# Finding a wanted minimum direct gap among crystals of three elements

I sought, among 10 crystals of three elements, a crystal with a minimum direct gap of 0.38 eV within 0.07 eV. The minimum direct gap was computed with r2SCAN in VASP, one candidate at a time. Before these calculations, I relaxed the structures with a different method, PBE+D3(BJ).

The table below gives the mean atomic mass of every candidate, which was known before the search began.

```
candidate  structure  mean atomic mass (u)
CdPbO2        P2_1/m                 87.90
ZrHfCl8          P-1                 55.33
WSeS            P3m1                 98.29
MoAsF            R3m                 63.29
ZrSeS            R3m                 67.42
HfTiCl8           P2                 51.00
Bi3SbTe6         R3m                151.43
MgIn2Se4        R-3m                 81.40
Zr2SeS3          R3m                 59.60
WMo3S8          Imm2                 60.68
```

My choice is guided by earlier results for crystals of three elements, in which those with a higher mean atomic mass mostly show a smaller minimum direct gap.

A first calculation, for ZrHfCl8, gives 4.02 eV. Too high. The next choice is therefore Bi3SbTe6, with a higher mean atomic mass of 151.43 u. Its result is 0.35 eV. That matches the target of 0.38 eV, and the search among the crystals is complete.